The search covers 8 crystals that contain boron, looking for a minimum direct gap of 0.9 eV within 0.1 eV. I calculated the minimum direct gap for one candidate at a time, with WC in Elk 10.4.9. For the crystal structures, a relaxation with another method, PBE, was done first. Before starting, we already had the mean atomic mass for all candidates, given in the following table.

| candidate | structure | mean atomic mass (u) |
|---|---|---|
| BSb | zinc blende | 66.3 |
| GaBP2 | P3m1 | 35.6 |
| GaB3P4 | P-43m | 28.3 |
| BP | zinc blende | 20.9 |
| BP | wurtzite | 20.9 |
| BN | wurtzite | 12.4 |
| AlB3P4 | P-43m | 22.9 |
| GaBPN | P3m1 | 31.4 |

Earlier results for crystals that contain boron show that those with a higher mean atomic mass mostly have a smaller minimum direct gap. That gives a sensible way to choose which candidate to try.

1. The search begins with GaB3P4. Its minimum direct gap is 0.3 eV.
2. Since the value falls short, the next candidate is BP (zinc blende), whose mean atomic mass of 20.9 u is lower. The result is 3.4 eV.
3. A linear estimate from the last two runs gives a mean atomic mass of roughly 26.9 u. The nearest crystal still available is AlB3P4 (22.9 u), with a result of 0.9 eV.

That is close enough to 0.9 eV, so the search stops with this crystal.